**Searching crystals of space group R-3m for a target elastic constant C13**

Which of 11 crystals of space group R-3m has an elastic constant C13 of 12.87 GPa, within 0.70 GPa? Each candidate is calculated in turn. The calculations use r2SCAN+D3(BJ) in VASP.

For each candidate, the mean nearest-neighbour distance is known from previous calculations. The table collects these values.

```
candidate	mean nearest-neighbour distance (Å)
SnSe2	2.7120
La2GeI2	3.1670
La2GeBr2	3.0743
As3P	2.3826
La2GeCl2	2.9740
As	2.5152
BaTl2O2	2.6310
SnS2	2.5681
SrTl2O2	2.5469
SnTe2	2.9660
Sb4Se3	2.8534
```

The candidates are crystals of space group R-3m. For such crystals of space group R-3m, earlier results link a larger mean nearest-neighbour distance with a lower elastic constant C13 in most cases. The choice relies on this link.

The first candidate is As3P. Its elastic constant C13 comes out at 34.15 GPa. The result is too high. Next comes La2GeBr2, with a larger mean nearest-neighbour distance of 3.0743 Å. Its value is 11.87 GPa. Linear estimate: the target lies at a mean nearest-neighbour distance of about 3.0433 Å. Among those left, La2GeCl2 is closest, with 2.9740 Å. It gives 13.19 GPa. The target is met by La2GeCl2, with 13.19 GPa. In all, three runs were made.